We look among 10 crystals of three elements for one with a band gap of 1.84 eV, within 0.10 eV. The band gap is calculated with HSE06@PBE in GPAW 26.7.0, one candidate after another. Before these calculations, the structures were relaxed with a different method, r2SCAN.

The mean atomic mass of each candidate is already known and is listed in the table below.

| candidate | mean atomic mass (u) |
|---|---|
| Mg5CdTe6 (Cm) | 83.29 |
| BaSi6N8 (Imm2) | 27.86 |
| Zr3Ge3N8 (C2) | 43.12 |
| AlInS3 (R-3) | 47.60 |
| KHgSe (C2/m) | 106.22 |
| TlAg3Se2 (C2/m) | 114.32 |
| Hf3SnO8 (P-1) | 65.18 |
| Mg5ZnS6 (C2/m) | 31.61 |
| LiHS (Ama2) | 13.34 |
| In2ICl (P4/mmm) | 98.00 |

The search is guided by a trend seen in earlier results for crystals of three elements, namely that those with a higher mean atomic mass mostly have a smaller band gap.

1. For KHgSe, the first candidate, the calculation yields 1.23 eV.
2. The result lies below the target, and we therefore turn to a crystal with a lower mean atomic mass: In2ICl, whose mean atomic mass is 98.00 u. It gives 1.27 eV.
3. Too low. Following the rule of thumb, we move to a lower mean atomic mass and calculate Hf3SnO8 (65.18 u), which gives 5.69 eV.
4. Drawing a straight line through the last two results, we expect the target near a mean atomic mass of 93.77 u. The closest remaining candidate is Mg5CdTe6 (83.29 u), which yields 2.76 eV.

The search ends here without a match. Taken together, the results so far and the rule that guided the search place the wanted crystal at a mean atomic mass between 83.29 u and 98.00 u. However, none of the candidates still untried falls in that interval. The nearest result came from In2ICl, with 1.27 eV.